The task is to find, among 15 crystals that contain gallium, one with a band gap of 5.252 eV, within 0.100 eV. Candidates are calculated one after another with PBE in VASP. All calculations start from structures previously relaxed with PBEsol.

The following table lists the candidates together with their known mean atomic mass.

| candidate | structure | mean atomic mass (u) |
|---|---|---|
| Al2GaAs3 | Imm2 | 58 |
| AlGa3O6 | R3 | 33 |
| Al4GaSbAs4 | R3m | 60 |
| GaInSe2 | I222 | 86 |
| ZrTa2Ga9 | C2/m | 90 |
| Al2GaInN4 | I-4 | 37 |
| Li2GaPt | F-43m | 70 |
| K2GaAgCl6 | Fm-3m | 47 |
| ZrGa2Cu | P4/nmm | 74 |
| GaIn4Sb3As2 | R3m | 104 |
| Sc3AlGa2N6 | C2/m | 32 |
| AlGaCdS4 | I-4 | 48 |
| GaIn2Cu3O6 | C2/m | 49 |
| AlGaF6 | P4/mmm | 26 |
| GaInSb2 | F-43m | 107 |

For crystals that contain gallium, earlier results suggest that the band gap is mostly smaller where the mean atomic mass is higher. We use this as a guide.

The first candidate is AlGa3O6, and its band gap comes out as 3.351 eV. The value is too low. AlGaF6, whose mean atomic mass is lower at 26 u, comes next and gives 5.295 eV. This crystal meets the target within the tolerance, and no further candidates need to be checked.